This protocol describes a search for the biaxial strain in the (001) plane at which the minimum direct gap of KPH2SO3 (Cm) equals 5.920 eV within 0.010 eV. All runs use HSE06@PBE in GPAW 26.7.0. Structural relaxation was done beforehand, with PBEsol. For this question, only the settings 0, +1, +2 and +3 % are open to us in the runs.

The starting point is 0 %, with a result of 6.051 eV.

Because the opening run was made at an extreme setting and already gave a value that is too high, the search can only move in one direction. We continue with +2 %, which yields 5.922 eV.

That is close enough to the target, and no further run is needed.